# Setting the in-plane stress of MnCd2Cu (P4/mmm) by adjusting the biaxial strain in the (001) plane

At what biaxial strain in the (001) plane does MnCd2Cu (P4/mmm) reach an in-plane stress of -0.394 GPa, to within 0.040 GPa? Calculations with PBE in VASP 6.6.1 answer this. Any answer must be taken from the settings that can actually be run, which are -2.4, -1.2, +1.2 and +2.4 %.

We start at +1.2 %, which gives 0.425 GPa. The value so far is too high. Since more stretching needs more tensile stress, the next run moves to -2.4 %, which gives -0.411 GPa. This meets the target of -0.394 GPa within the tolerance, so no further runs are needed.